The aim is to find, by calculation with PBEsol in VASP, the strain along [001] under uniaxial stress for which the maximum atomic spin moment of VO2 (rutile) equals 1.029 μB within 0.003 μB. Calculations are available at -2, -1, 0, +1 and +2 % and at no other settings.

We begin at +2 %, where the calculation yields 1.035 μB.

Too high a value from the first run, made at the end of the available range, leaves only one direction open. The next run therefore uses +1 % and gives 1.028 μB. Here the result agrees with the target of 1.029 μB to within the tolerance, and the search closes after two runs.